The aim was to identify, among 9 crystals of space group I4/mmm that contain oxygen, a crystal whose minimum direct gap equals 1.19 eV to within 0.06 eV. Calculations at the PBE+D3(BJ) level were run with VASP 6.6.1 for one candidate at a time. The candidates are listed below together with their volume per atom, taken from earlier calculations.

```
candidate,volume per atom (Å³)
NaCuO,14.9
Sr3Ga2Cl2O5,15.4
LiCuO,11.1
Li4I2O,17.2
Na2HgO2,15.4
Na2Tl2Br2O,28.8
Cs2Na2Br2O,36.1
Mg3Ga2Cl2O5,13.4
K2Na2Br2O,27.6
```

Since, for crystals of space group I4/mmm that contain oxygen, a larger volume per atom has mostly been accompanied by a smaller minimum direct gap in earlier results, candidates are chosen with this in view.

A first calculation for Sr3Ga2Cl2O5 gave 2.47 eV.

The value exceeds the target. Accordingly, K2Na2Br2O, whose volume per atom is larger at 27.6 Å³, was calculated next and yielded 1.19 eV.

The target of 1.19 eV is thus met within the tolerance, and the search is concluded after two runs.